Here the task was to find, among 10 crystals that contain barium, a crystal with a maximum zone-centre phonon frequency without LO shift of 383 cm⁻¹ (tolerance 20 cm⁻¹). We worked through them one by one with SevenNet-0 calculations in SevenNet 0.13.0.

From earlier calculations we already had the bulk modulus of each candidate, listed below.

```
candidate            bulk modulus (GPa)
BaSrZr2O6 (Pmm2)                    144
Rb2BaSrBr6 (P2_1/c)                  14
BaHfO2F2 (R3m)                      117
BaZrO2 (R3m)                         85
BaNbMnP2 (I-4m2)                     68
Ba2TaSbO6 (P4/mmm)                  115
Ba2LaPO6 (Fm-3m)                    141
BaCaHf2O6 (Fm-3m)                   166
Ba3HfTi2O9 (P-3m1)                  161
Rb2Ba3Sr3 (R3m)                      17
```

Earlier work on crystals that contain barium had shown that a higher bulk modulus mostly meant a higher maximum zone-centre phonon frequency without LO shift, so we chose accordingly.

We started with BaHfO2F2, which gave 689 cm⁻¹. It was too high, so we went for a crystal with a lower bulk modulus. That was BaNbMnP2, at 68 GPa, and it came out at 332 cm⁻¹. Joining the last two results with a straight line, we put the target at a bulk modulus of roughly 75 GPa. We took BaZrO2, the closest one left at 85 GPa, and got 561 cm⁻¹. The search came up empty. What we had computed, together with the rule behind the search, put the wanted bulk modulus between 68 GPa and 85 GPa. When we went through the candidates not yet tried, none of them had a bulk modulus in that interval. Our closest result was 332 cm⁻¹, for BaNbMnP2.